**Which of the crystals of space group Pm-3m that contain oxygen has the wanted effective electron mass**

Which of 13 crystals of space group Pm-3m that contain oxygen has an effective electron mass of 0.45 mₑ, within 0.01 mₑ? The effective electron mass is calculated for one candidate at a time with PBEsol in Quantum ESPRESSO 7.5. Previous calculations supply the band gap for all candidates. They are listed below.

```
candidate  band gap (eV)
Na8SeO3             1.57
Ba4S3O              1.46
Ca4SeO3             2.60
Li8TeO3             1.67
Li3BrO              4.32
Mg3ZnO4             2.25
Na8Se3O             1.59
Sr4SeO3             2.47
Mg3CdO4             1.03
Li8SeO3             2.67
K3AuO               0.46
Ca4SO3              2.76
Ba4SeO3             1.80
```

Earlier work on crystals of space group Pm-3m that contain oxygen shows a common tendency. Those with the larger band gap mostly also have the larger effective electron mass. The next candidate is chosen with this in mind.

A first calculation for Na8Se3O gives an effective electron mass of 0.24 mₑ. The next candidate, Li8SeO3, has a larger band gap of 2.67 eV, since the last result was too low. It gives 0.56 mₑ. A straight line through the last two results puts the target at a band gap of about 2.30 eV. Among the remaining candidates, Mg3ZnO4 comes nearest with 2.25 eV, and it gives 0.28 mₑ. A linear estimate gives a band gap of about 2.50 eV for the target. Of the candidates left, Sr4SeO3 lies closest, at 2.47 eV. It gives 0.45 mₑ. This value is close enough to the target of 0.45 mₑ. The search among the crystals ends here.